We look for the biaxial strain in the (010) plane that brings the volume per atom of WSiGe (Cmcm) to 14.052 Å³. A deviation of 0.040 Å³ is allowed. The method is PBEsol, in VASP 6.6.1. The choice of setting is limited to -1, 0, +1 and +2 %.

Start at 0 %. The result is 14.152 Å³. At this point the value is too high. The next setting follows from a known fact: stretching a crystal usually gives it more volume. So we take -1 %. This gives 13.936 Å³. Settings -1 % and 0 % are neighbours. The target 14.052 Å³ lies between their results. Neither result is close enough. 0 % comes closest, with 14.152 Å³. On a straight line between the two, the target is reached at about -0.5 %.